The question is at which share of Te replaced by Se the lattice parameter a of Te (Pm-3m) reaches 2.92 Å, within 0.01 Å. Calculations with PET-OMAD-S in UPET answer it. No settings other than 0, 37.5, 50, 75 and 100 % were accessible to the calculations.

The initial run at 50 % yields 2.94 Å. With the value too high and only one run so far, a second run at 0 % is needed. It yields 3.14 Å. Since the last step went the wrong way, the search turns to 75 %, which gives 2.88 Å. Between the neighbouring settings 50 % and 75 % the value passes through the target of 2.92 Å, but neither result is within the tolerance. Of the two, 50 % comes closest, with 2.94 Å. Interpolating linearly, the target would be reached near 58 %.

The runs described above are listed below in the order in which they were made.

| share replaced (%) | a (Å) |
|---|---|
| 50 | 2.94 |
| 0 | 3.14 |
| 75 | 2.88 |